Tuning the density of TlAg3Se2 (C2/m) through the biaxial strain in the (001) plane

The question was which biaxial strain in the (001) plane brings the density of TlAg3Se2 (C2/m) to 7.774 g/cm³, give or take 0.007 g/cm³. I answered it with PBE runs in VASP. Keep in mind that the settings are limited to -2.4, -1.6, -0.8 and 0 %.

At 0 %, the result was 7.704 g/cm³. The value is too low. From physics, stretching a crystal usually lowers its density. So the next run uses -1.6 %. The result is 7.755 g/cm³. A straight line through the last two runs reaches the target at about -2.20 %. The nearest available setting is -2.4 %. It gave 7.788 g/cm³. The search ends without a match. The target of 7.774 g/cm³ lies between the results for -2.4 % and -1.6 %, which are neighbouring settings. Both miss the tolerance. -2.4 % comes closest, with 7.788 g/cm³. A line between the two points gives about -2.06 %.